**Selection of a crystal of prescribed band gap from crystals of space group Pmm2**

We search 13 crystals of space group Pmm2 for one with a band gap of 2.36 eV within 0.09 eV, calculating band gap with LDA in GPAW for one candidate at a time.

Earlier calculations give the formation energy of each candidate:

| candidate | formation energy (eV/atom) |
|---|---|
| Al4SbAs3 | −0.37 |
| Zr2Pt2SiGe3 | −0.67 |
| Co2NiRh | 0.05 |
| YScAlInN4 | −1.30 |
| Zn4TeSe2S | −0.64 |
| TiTaCN | −0.90 |
| PbSnS2 | −0.57 |
| YZrHf2 | 0.08 |
| Al4SbAsP2 | −0.42 |
| Ba2TiSnO6 | −3.03 |
| AlGaIn2Sb4 | −0.11 |
| Al3InSbP3 | −0.36 |
| Ba2ZrTiO6 | −3.57 |

Previous results for crystals of space group Pmm2 establish a tendency for the band gap to be smaller where the formation energy is higher. The search makes use of this.

The search starts with Al4SbAs3: 0.76 eV.

The value falls short of the target. Ba2TiSnO6, whose formation energy is lower at −3.03 eV/atom, is calculated next. It gives 2.28 eV.

As this result lies within tolerance of the target value, this crystal is the one sought.